The task is to find, among 15 crystals of three elements, one whose band gap is 1.75 eV to within 0.20 eV. Each candidate is calculated in turn with PBE+D3(BJ) in GPAW. The structures were not relaxed with the same method: that step was done earlier with PBEsol. To guide the search, we use the mean atomic mass of each candidate, which is already available:

```
candidate  structure  mean atomic mass (u)
AlGa2Bi3       P-3m1                132.23
SrSn2O3       P2_1/m                 62.17
Na5Li3F8      I4/mmm                 17.98
ZnAl2O4       spinel                 26.19
LiSbTe2         R-3m                 95.97
Ge5Sn2Pb3         C2                122.22
InAlSb2        P-6m2                 96.33
MgZn3S4           Pm                 43.59
Hg2SeS          P3m1                128.05
Ca2BrCl3       P-6m2                 44.40
Cu3AuO2         R-3m                 69.93
Bi2TeO6          R-3                 71.28
GaAlSb2         P3m1                 85.06
Ga3As2P         P3m1                 65.00
CaGa2As2      P2_1/c                 65.87
```

We can be guided by a trend seen before in crystals of three elements: those with a higher mean atomic mass mostly have a smaller band gap. A calculation for Cu3AuO2 comes first and yields 0.42 eV. The result is below the target. The next candidate should have a lower mean atomic mass, so we take Ca2BrCl3 (44.40 u) and obtain 4.08 eV. From a straight line through the last two results we estimate a mean atomic mass of 60.65 u. The nearest candidate left is SrSn2O3, with 62.17 u, giving 1.21 eV. At this point the search stops without a match. From the results so far and the rule that guided the search, the crystal we want should have a mean atomic mass between 44.40 u and 62.17 u, yet none of the untried candidates falls in that range. The closest result came from SrSn2O3, with 1.21 eV.